This section seeks the shear strain between [001] and [100] at which CaH2 (Pnma) attains a minimum direct gap of 4.147 eV, to within 0.010 eV, using revTPSS as implemented in VASP. The geometries were not relaxed anew here, but taken from an earlier relaxation with PBE. Calculations are available only at 0, +2.25, +4.5 and +6.75 %, so the answer can be given only in terms of these settings.

The first setting tried is 0 %, which gives 4.262 eV. The opening run used a setting at the limit of the range, and its value turned out to be too high. This left only one side of the range open, so the search moved on to +2.25 %, where the value was 4.227 eV.

From a straight line through the last two results, the target should be reached at about +7.4 %, and the run at the nearest available setting, +6.75 %, yields 4.127 eV. The target is now enclosed by the runs at +2.25 % and +6.75 %, so the next calculation is made at +4.5 %, in between, and it returns 4.177 eV. At this point the search stops without success. The results for +4.5 % and +6.75 % enclose the target of 4.147 eV, yet these neighbouring settings both miss the tolerance. Of the two, +6.75 % comes closest with 4.127 eV, and a linear estimate between them puts the target at approximately +5.8 %.